The question was which of 10 crystals of space group Cmc2_1 has a minimum direct gap of 0.4 eV, within 0.1 eV. The minimum direct gap had to be calculated with rVV10 in the unnamed code for one candidate at a time. The table below lists the mean nearest-neighbour distance of each candidate, as known from earlier calculations.

\begin{tabular}{lr}
\hline
candidate & mean nearest-neighbour distance (Å) \\
\hline
SrSnO2 & 2.24 \\
GaInS3 & 2.37 \\
BaSnO2 & 2.26 \\
SnPbO2 & 2.19 \\
CdSnO2 & 2.16 \\
GaInSeS2 & 2.40 \\
GaInO3 & 1.95 \\
In2S3 & 2.52 \\
GeSnO2 & 2.00 \\
ScInTe3 & 2.86 \\
\hline
\end{tabular}

To choose the next candidate, I relied on earlier results for crystals of space group Cmc2_1: those with a larger mean nearest-neighbour distance mostly show a smaller minimum direct gap. The first calculation, for GaInO3, gave 1.2 eV. This value is too high. A larger mean nearest-neighbour distance was called for, so I chose GaInSeS2, at 2.40 Å, which gave 1.1 eV. That is too high, so I took a crystal with a larger mean nearest-neighbour distance next: ScInTe3, with a mean nearest-neighbour distance of 2.86 Å. It gave 0.4 eV. This is the crystal sought. The search took three runs in total.